The effective electron mass across crystals that contain tin: a search for a set value

The aim is to identify, among 10 crystals that contain tin, a crystal whose effective electron mass is 0.38 mₑ within 0.02 mₑ. Candidates are calculated sequentially with PW91, using SIESTA 5.4.2. Geometries were taken from a prior relaxation with PBEsol. Values of minimum direct gap for the candidates, as obtained in earlier calculations, are collected below.

```json
[
  {"candidate": "Sr2TiSnO6 (P4/m)", "minimum direct gap (eV)": 3.139},
  {"candidate": "Sn4SeS7 (R3m)", "minimum direct gap (eV)": 0.923},
  {"candidate": "MgCdSnO3 (P3m1)", "minimum direct gap (eV)": 0.740},
  {"candidate": "Sr2HfSnO6 (P4/m)", "minimum direct gap (eV)": 3.905},
  {"candidate": "HfSiSn2O8 (P3m1)", "minimum direct gap (eV)": 2.733},
  {"candidate": "SiGe2SnO8 (Imm2)", "minimum direct gap (eV)": 1.564},
  {"candidate": "SiGe4SnN8 (R3m)", "minimum direct gap (eV)": 1.542},
  {"candidate": "MgCd3Sn2O8 (Pm)", "minimum direct gap (eV)": 0.978},
  {"candidate": "Si4SnC5 (R3m)", "minimum direct gap (eV)": 2.676},
  {"candidate": "TiSiSn2O8 (P3m1)", "minimum direct gap (eV)": 2.886}
]
```

Among crystals that contain tin, a larger minimum direct gap has in earlier results mostly gone with a larger effective electron mass, and the choice is made accordingly. Starting with Sr2TiSnO6, the calculated effective electron mass is 0.45 mₑ. As the result lies above the target, Si4SnC5 is chosen next for its smaller minimum direct gap of 2.676 eV. It yields 0.40 mₑ. This meets the target within the tolerance, and the crystal sought is thus identified.